# Finding the right share of S replaced by Se for a target lattice parameter a of CdS (zinc blende)

The question here: at what share of S replaced by Se does the lattice parameter a of CdS (zinc blende) reach 6.0618 Å, within 0.0100 Å? We answer it with PET-OMat-S+D3(BJ) calculations in UPET 0.3.1. Calculations can be done at 0, 25, 50, 75 and 100 % and at no other settings.

At 100 %, the first result is 6.1233 Å.
We started at the edge of the range and landed too high. From here the search can only go one way, so we try 75 %. This gives 6.0579 Å.
This is within tolerance: 6.0579 Å at 75 %, found in two runs.